### Tuning the maximum zone-centre phonon frequency without LO shift of SnO2 (rutile) by biaxial strain in the (001) plane

At which biaxial strain in the (001) plane does the maximum zone-centre phonon frequency without LO shift of SnO2 (rutile) come to 755.9 cm⁻¹, within 3.0 cm⁻¹? We answer this with PBEsol calculations in GPAW 26.7.0. Calculations are available only at -1, 0, +1 and +2 %.

We begin at 0 %, which gives 736.7 cm⁻¹. The value is too low. One run cannot indicate the direction, so we add a second run at +1 %, which gives 719.7 cm⁻¹. From the last two runs, a linear estimate puts the target at about -1.1 %. The closest available setting is -1 %, which gives 753.8 cm⁻¹. With 753.8 cm⁻¹ at -1 %, the target is met after three runs.